We run UPET with PET-OMat-S at several values of the biaxial strain in the (0001) plane until the volume per atom of LuFeNiO4 (R3m) lies within 0.02 Å³ of 12.71 Å³. The setup permits runs at 0, +1.2, +2.4 and +3.6 %. No intermediate or further settings enter the calculation.

We begin with a run at 0 %. It gives 12.31 Å³. So far the value is too low. We know that stretching a crystal usually gives it more volume. The next run therefore uses +2.4 % and returns 12.58 Å³. From a linear estimate through the last two points, the target lies at about +3.6 %. At the nearest setting, +3.6 %, we find 12.70 Å³. That meets the tolerance, so no further run is needed.